Our target is a surface energy of 0.526 J/m², with a tolerance of 0.040 J/m². The candidates are 13 films that contain gallium. We compute their surface energies one by one with PET-MAD-S 1.6+D3(BJ) in UPET.

Earlier calculations give the mean nearest-neighbour distance of each candidate. The table below lists these values.

| candidate | crystal structure | film | mean nearest-neighbour distance (Å) |
|---|---|---|---|
| GaRu2P(100) | P2_1 | 14.1 Å | 2.318 |
| AlGa4As5(11-20) | R3m | 8.0 Å | 2.428 |
| AlGaO3(0001) | R-3 | 17.7 Å | 1.859 |
| Ga2InSbAs2(11-20) | P3m1 | 4.3 Å | 2.483 |
| Al2Ga2InAs5(010) | Cm | 8.2 Å | 2.448 |
| AgGaS2(110) | I-42d | 6.1 Å | 2.279 |
| GaInSb2(11-20) | R3m | 8.9 Å | 2.682 |
| ZnGaPS(11-20) | R3m | 5.7 Å | 2.293 |
| GaCuSe2(110) | I-42d | 4.0 Å | 2.334 |
| AlGaInAs3(11-20) | P3m1 | 6.2 Å | 2.467 |
| GaIn2SbAs2(11-20) | P3m1 | 6.6 Å | 2.559 |
| Al2GaAs2P(010) | Cm | 4.0 Å | 2.336 |
| GaP(110) | zinc blende | 15.4 Å | 2.333 |

Earlier results give us a guide for films that contain gallium. In them, the mean nearest-neighbour distance and the surface energy mostly move in opposite directions. So a larger mean nearest-neighbour distance points to a lower surface energy.

1. The search begins with AlGaO3(0001), which gives 1.465 J/m².
2. This is too high. So we choose a crystal with a larger mean nearest-neighbour distance: AgGaS2(110), with 2.279 Å. It gives 0.634 J/m².
3. We draw a straight line through the last two results. It reaches the target near a mean nearest-neighbour distance of 2.334 Å. The closest candidate left is GaCuSe2(110) (2.334 Å), which gives 0.509 J/m².

The result agrees with the target 0.526 J/m² within the tolerance. The search ends with this crystal after three runs.